Searching among films that contain oxygen for a particular ionisation energy

Using r2SCAN in VASP, I searched 10 films that contain oxygen for an ionisation energy of 8.2 eV, within 0.2 eV, one calculation at a time. Before these calculations, I had relaxed the crystal structures with PBE.

Earlier calculations already give the band gap of each candidate, and I have collected them in the table below.

```
candidate	crystal structure	film	band gap (eV)
HfTiO4(001)	P2/c	10.2 Å	2.61
CdSnO3(100)	C2/m	5.8 Å	1.39
TiSiO4(100)	Pmn2_1	8.5 Å	2.55
Ba2CaMoO6(110)	Fm-3m	9.0 Å	2.21
HfSiO4(110)	I4_1/amd	9.4 Å	4.92
Li2CuO2(010)	Immm	7.4 Å	0.73
SnO2(110)	I-42d	10.3 Å	2.13
TaNO(010)	P2_1/c	10.1 Å	0.91
Zr2WO6(010)	–	8 Å, W at the surface	1.90
GdO(110)	zinc blende	7.6 Å	0.42
```

For films that contain oxygen, earlier results show a clear tendency: a larger band gap mostly comes with a higher ionisation energy. I let this guide the choice.

First up is CdSnO3(100), with an ionisation energy of 7.3 eV.

Since the value is too low, I chose SnO2(110), with a band gap of 2.13 eV, which is larger. The result is 8.2 eV.

So this is the crystal the search was meant to find.